Question: which biaxial strain in the (0001) plane gives Ga2TeSe (P6_3mc) an in-plane stress of −0.902 GPa, within 0.200 GPa? It is answered by runs with PET-OMat-S+D3(BJ) in UPET. Results can be obtained for -1.6, -0.8, +0.8 and +1.6 %, and for no other settings.

Run one is made at +0.8 % and gives 0.710 GPa. Next step: −1.6 %, chosen because the value is too high and more stretching needs more tensile stress. This run gives −1.621 GPa.

A straight line through the last two runs reaches the target at about −0.86 %. The nearest available setting is −0.8 %, which gives −0.780 GPa. That result is close enough to the target of −0.902 GPa, and the search stops after three runs.